**The shear strain ε_xy at which MgSe (rock salt) reaches a chosen minimum direct gap**

The task was to determine the shear strain ε_xy that brings the minimum direct gap of MgSe (rock salt) to 2.32 eV within 0.01 eV. I used PBE in the unnamed plane-wave code for this. Please keep in mind that the runs are restricted to 0, +0.29, +0.57, +0.86, +1.14, +1.43, +1.71 and +2 %.

At 0 %, the first calculation gave 2.40 eV. With the extreme setting of the first run giving too high a result, every remaining candidate lay on a single side of it. Of these, +1.14 % was tried next, and the calculation returned 2.29 eV. A linear estimate based on the last two runs gives about +0.83 %, so I took the nearest available setting, +0.86 %. It gave 2.32 eV. With this result the target is met within the tolerance, after three runs.